# KLaRu2O6 (Amm2): matching a target maximum zone-centre phonon frequency without LO shift by varying the biaxial strain in the (001) plane

The question was at which biaxial strain in the (001) plane the maximum zone-centre phonon frequency without LO shift of KLaRu2O6 (Amm2) reached 497 cm⁻¹, within 4 cm⁻¹. We answered it with MACE-MPA-0 calculations in MACE. Runs were possible only at 0, +1.2, +2.4 and +3.6 %.

We started at 0 %. The result was 580 cm⁻¹. The first run sat at the edge of the available settings, and its value came out too high. That left one side to search. +1.2 % came next and gave 550 cm⁻¹. A linear estimate put the target at about +3.3 %. The next run used +3.6 %, the nearest setting. Result: 497 cm⁻¹. That met the tolerance. The search was over after three runs.